Locating the biaxial strain in the (001) plane that gives SrSiO3 (cubic perovskite) a chosen density

For SrSiO3 (cubic perovskite), the question is which biaxial strain in the (001) plane gives a density of 5.705 g/cm³, to within 0.005 g/cm³. It is answered with LDA calculations in GPAW. Only the following settings can be calculated: -1.5, -1, -0.5 and 0 %.

Starting at 0 % gives 5.675 g/cm³. The value so far is too low. Since stretching a crystal usually lowers its density, the next setting is -1 %, which gives 5.738 g/cm³.

Drawing a straight line through the last two results gives about -0.48 %, so the next run is at -0.5 %, the nearest setting. It gives 5.706 g/cm³. That meets the target of 5.705 g/cm³ within the tolerance, and the search stops after three runs.

Table of runs, in order of execution:

<table>
<tr><th>strain (%)</th><th>density (g/cm³)</th></tr>
<tr><td>0</td><td>5.675</td></tr>
<tr><td>-1</td><td>5.738</td></tr>
<tr><td>-0.5</td><td>5.706</td></tr>
</table>